We want the volume per atom of SnSiO4 (Cmmm) to be 9.97 Å³, within 0.02 Å³, and vary the biaxial strain in the (001) plane to get there. The calculations use r2SCAN+D3(BJ) in VASP 6.6.1. The available settings are 0, +0.8, +1.6 and +2.4 %. Runs at other values are not possible.

Run 1 is at 0 %. It gives 9.81 Å³. So far the result is too low. From physics we know that stretching a crystal usually gives it more volume. Following that, the next run is at +1.6 %, which gives 10.02 Å³. With the target between the values at 0 % and +1.6 %, the next calculation is at +0.8 %. It gives 9.91 Å³. The best that the available settings offer is +1.6 %, with 10.02 Å³, and that is still outside the tolerance. The target 9.97 Å³ lies between the results for the neighbouring settings +0.8 % and +1.6 %. A straight line through those two results crosses the target at about +1.24 %.

The table below lists all runs described above, in the order in which they were made.

```
strain (%),volume per atom (Å³)
0,9.81
1.6,10.02
0.8,9.91
```